### Searching crystals of three elements for a target minimum direct gap

Among 9 crystals of three elements, we look for one whose minimum direct gap equals 1.17 eV to within 0.03 eV. The minimum direct gap is calculated with PBEsol+D3(BJ) in GPAW 26.7.0, one candidate after another. The geometries entering these calculations come from a prior relaxation with PBE+D3(BJ). The table below lists the mean atomic mass of every candidate, which is known in advance.

| candidate | mean atomic mass (u) |
|---|---|
| Ag4I3Cl (P3m1) | 105.95 |
| AlB3N4 (Pmm2) | 14.43 |
| CdHg3I8 (P-42m) | 144.12 |
| ZnSnO2 (P4mm) | 54.02 |
| CdHg3Cl8 (P-42m) | 83.15 |
| SbSBr (Pnma) | 77.91 |
| Cd2I3Cl (R-3m) | 106.83 |
| Ga2TeSe (P6_3mc) | 86.50 |
| CdHg3Br8 (P-42m) | 112.78 |

Our choice is guided by earlier results for crystals of three elements, in which a higher mean atomic mass mostly went along with a smaller minimum direct gap.

The search opens with ZnSnO2, whose calculated minimum direct gap is 1.77 eV. As the last result is too high, we pick CdHg3Cl8, whose mean atomic mass of 83.15 u is higher, and find 1.70 eV. This is too high, so a crystal with a higher mean atomic mass is chosen next: CdHg3Br8, with a mean atomic mass of 112.78 u. It gives 1.41 eV. By a linear estimate from the last two results, the target should lie at a mean atomic mass of about 137.30 u. The candidate left that comes nearest is CdHg3I8, with 144.12 u, and its result is 1.16 eV. Since this is within the tolerance of the target, this crystal is the one we were looking for.